## Matching a set density for LaSb2As3 (P-6m2) by varying the biaxial strain in the (10-10) plane

This entry records a search for the biaxial strain in the (10-10) plane that brings the density of LaSb2As3 (P-6m2) to 6.253 g/cm³, with a tolerance of 0.007 g/cm³. Each run uses r2SCAN in VASP. The settings open to calculation are limited to -0.75, 0, +0.75 and +1.5 %.

The first run, at 0 %, gives 6.351 g/cm³. At this stage the result is too high. It is known that stretching a crystal usually lowers its density, so the search moved to +1.5 %, which gave 6.252 g/cm³. As this is within the tolerance around the target, the search ends. An interpolation between the runs puts the point of exactly 6.253 g/cm³ at roughly +1.485 %.